The target is a density of 15.7 g/cm³ ± 0.1 g/cm³ for YZrPt4 (F-43m). The pressure is varied, and each setting is evaluated with PBEsol in VASP. Of all conceivable settings, runs are possible only at 0, 5, 10 and 15 GPa.

At 0 GPa, the first calculation yielded 15.1 g/cm³.

It is known that pressure raises the density. Because the current value is too low, 10 GPa was chosen next, and it yielded 15.7 g/cm³.

This lies within the tolerance, and the search was completed.